Finding the strain along the line at right angles to a shortest lattice vector under uniaxial stress at which In8Te2Se5S (single layer) reaches a target band gap

The question here is at which strain along the line at right angles to a shortest lattice vector under uniaxial stress the band gap of In8Te2Se5S (single layer) reaches 2.43 eV, within 0.02 eV, and we answer it with HSE06@PBE calculations in GPAW. The geometries used here come from an earlier relaxation with PBEsol. Now, runs can be done at -3, -1.5, 0, +1.5 and +3 %, but not at any other setting.

First we try +3 %. That gives 2.01 eV. An extreme setting was tried first, and its value is too low. The search therefore moves to the remaining side, starting with 0 %, which yields 2.24 eV.

The linear estimate from the last two runs is about -2.5 %. We take -3 %, as close as we can get, which gives 2.42 eV. This lands close enough to 2.43 eV, so we are done after three runs.